Searching yttrium vacancies for a wanted defect formation energy

Among 11 yttrium vacancies, which one reaches a defect formation energy of 8.04 eV, to within 0.40 eV? Candidates are calculated one by one with PBE in VASP.

Earlier calculations provide the outward shift of the neighbours for all candidates, listed here.

| candidate | crystal structure | defect | mean outward shift of neighbours (Å) |
|---|---|---|---|
| YCo3B2 | P6/mmm | Y vacancy, cell of 35 atoms | 0.0 |
| YBe2BrN2 | P-6m2 | Y vacancy, cell of 23 atoms | 0.0 |
| YN | zinc blende | Y vacancy, cell of 31 atoms | 0.4 |
| Y3Sc2AlN6 | P2/m | Y vacancy (site 1 of 2), cell of 23 atoms | 0.1 |
| Li3YBi2 | P-3m1 | Y vacancy, cell of 35 atoms | -0.1 |
| YTaO4 | P2/c | Y vacancy, cell of 23 atoms | 0.2 |
| YNi2B2C | I4/mmm | Y vacancy, cell of 29 atoms | 0.0 |
| LuY3O6 | R3 | Y vacancy (site 3 of 3), cell of 29 atoms | 0.3 |
| Y2ScAlN4 | R-3m | Y vacancy, cell of 31 atoms | 0.1 |
| YAl2N3 | P-3m1 | Y vacancy, cell of 23 atoms | 0.1 |
| YCu4Au | F-43m | Y vacancy, cell of 23 atoms | 0.0 |

Among yttrium vacancies, the outward shift of the neighbours and the defect formation energy have mostly risen together in earlier results: where the outward shift of the neighbours is larger, the defect formation energy is usually higher. The search uses this as a guide.

The first candidate is the Y vacancy in YCo3B2, and its defect formation energy comes out as 3.61 eV. Since the value is too low, a larger outward shift of the neighbours is needed. The Y vacancy in YTaO4 has 0.2 Å and gives 14.19 eV. Above target. The next choice is the Y vacancy in Y3Sc2AlN6, with a smaller outward shift of the neighbours of 0.1 Å, giving 8.25 eV. So this is the crystal that fits the target of 8.04 eV. The search ends after three runs.